The question addressed here is which of 10 crystals of space group C2/m that contain oxygen has a mean nearest-neighbour distance of 1.9430 Å, within 0.0070 Å. The mean nearest-neighbour distance is calculated with PBEsol in VASP 6.6.1, one candidate at a time. The following table gives the mean atomic mass of every candidate, which is known in advance.

| candidate | mean atomic mass (u) |
|---|---|
| TaAsO | 91 |
| NbMo3O8 | 42 |
| Pb2OF5 | 66 |
| LiCo3O6 | 28 |
| NaLa3Au2O6 | 77 |
| Mg3Zn2O5 | 28 |
| In3Cu5O4 | 61 |
| Mg2TiGeO6 | 27 |
| Li2CdGeO4 | 33 |
| ZrTiZn2O6 | 37 |

Among crystals of space group C2/m that contain oxygen, a higher mean atomic mass has mostly gone with a larger mean nearest-neighbour distance in earlier results, and the search makes use of this.

Starting with NbMo3O8, the calculation gives a mean nearest-neighbour distance of 1.9712 Å. Since the value is too high, a candidate with a lower mean atomic mass follows, namely Li2CdGeO4 with 33 u. The calculation gives 1.9807 Å. Contrary to expectation from the rule of thumb, the result for Li2CdGeO4 moved away from the target. The mean atomic mass is thus only a partial guide, and the search goes on. With the value too high, Mg2TiGeO6 is chosen next for its lower mean atomic mass of 27 u. Its result is 1.9470 Å. The target is reached with Mg2TiGeO6, whose calculated value is 1.9470 Å, after three runs.